This example searches 11 crystals that contain bismuth for a minimum direct gap of 2.1 eV, within 0.1 eV. Using VASP with HSE06, we calculate the candidates one by one. Earlier calculations already give the volume per atom of each candidate, as listed in the table below.

| candidate | volume per atom (Å³) |
|---|---|
| Ca8Bi3SbO2 (Amm2) | 26.4 |
| Ga4BiAs3 (P-43m) | 24.8 |
| AlBiO3 (Cm) | 11.9 |
| Sn2Bi2O7 (Fd-3m) | 13.6 |
| Ba2Ca2BiSbS (I4mm) | 35.9 |
| MgSnBiP (I2_12_12_1) | 30.2 |
| Si2Bi2O7 (Fd-3m) | 10.9 |
| Pb2Bi2O7 (Fd-3m) | 14.6 |
| AgBiSe2 (R3m) | 31.2 |
| BaBiO3 (R-3) | 16.4 |
| Ba2TaBiO6 (C2/m) | 15.7 |

Earlier results for crystals that contain bismuth show that those with a larger volume per atom mostly have a smaller minimum direct gap, and this guides the choice of candidates.

1. First we calculate AlBiO3 and obtain 3.9 eV.
2. This is above the target. A larger volume per atom should help. Ga4BiAs3 has a volume per atom of 24.8 Å³, and its result is 0.3 eV.
3. Joining the last two results with a straight line points to a volume per atom near 18.4 Å³. The closest remaining candidate is BaBiO3, at 16.4 Å³, which yields 2.1 eV.

This matches the target within the tolerance, so this crystal is the one we were looking for.